## Search among crystals of space group Pmm2 that contain sulfur for a target formation energy

The target is a formation energy of -0.66 eV/atom, within 0.04 eV/atom. The candidates are 14 crystals of space group Pmm2 that contain sulfur. Each run uses r2SCAN in VASP 6.6.1 on one candidate.

Each candidate appears below with its known mean atomic mass.

```
candidate   mean atomic mass (u)
CsAlTeS                     79.9
Cd8Te6SeS                  111.0
Hg8Te6SeS                  155.1
Cd4Te2SeS                  102.0
Zn3HgSe2S2                  77.3
K2Ga2TeSO2                  51.2
Mg3HgSe2S2                  61.9
MgPbSeS                     85.6
HgPbTeS                    141.9
Zn4TeSe2S                   72.4
Be3HgSe2S2                  56.2
Pb8Se5S3                   134.3
ScCuTeS                     67.0
ZnHgTeS                    106.4
```

Among crystals of space group Pmm2 that contain sulfur, a higher mean atomic mass mostly goes with a higher formation energy. The search uses this to pick candidates.

The search starts with Zn4TeSe2S. The result is -0.78 eV/atom.

Too low a value calls for a higher mean atomic mass. The next candidate is MgPbSeS, at 85.6 u. The result is -0.94 eV/atom.

For MgPbSeS, the value went the wrong way. The mean atomic mass alone does not decide the outcome. The search continues. Being too low, the result points towards a higher mean atomic mass, so Cd8Te6SeS is tried next. Its mean atomic mass is 111.0 u, and it yields -0.60 eV/atom.

A linear estimate gives about 106.5 u for the mean atomic mass. Among the remaining crystals, ZnHgTeS at 106.4 u is nearest. It gives -0.42 eV/atom.

ZnHgTeS does not follow the rule of thumb. Its result lies further from the target. Clearly the mean atomic mass is not the whole story, and the search continues. A lower mean atomic mass is sought because the last value is too high. The candidate Cd4Te2SeS (102.0 u) is taken and gives -0.64 eV/atom.

This value is close enough to the target. No further crystal is checked.